The search looked for a density of 7.8 g/cm³, within 0.3 g/cm³, among 10 crystals that contain nitrogen. Each candidate was calculated in turn in SIESTA 5.4.2 at the PBEsol level.

Below, the already known mean atomic mass is listed for every candidate.

| candidate | mean atomic mass (u) |
|---|---|
| Hf3N2 (R3m) | 112.7 |
| YAlGa2N4 (Pm) | 38.9 |
| Zr3WN4 (Pm-3m) | 64.2 |
| ZrTiN2 (P4/mmm) | 41.8 |
| Mg3Zn3N4 (P2/m) | 32.5 |
| Mn2NF (R-3m) | 35.7 |
| MgWN2 (P6_3/mmc) | 59.0 |
| NbN (P-62m) | 53.5 |
| Ta2W2CN3 (Imm2) | 98.0 |
| Zr2SN2 (P-3m1) | 48.5 |

For crystals that contain nitrogen, earlier results indicated that the density was mostly higher where the mean atomic mass was higher. This rule guided the search.

The first candidate was Mn2NF, whose density came out as 5.9 g/cm³. The value lay below the target, so NbN, with a higher mean atomic mass (53.5 u), followed. It gave 7.8 g/cm³. With this result the crystal sought was found, and no further candidates were calculated.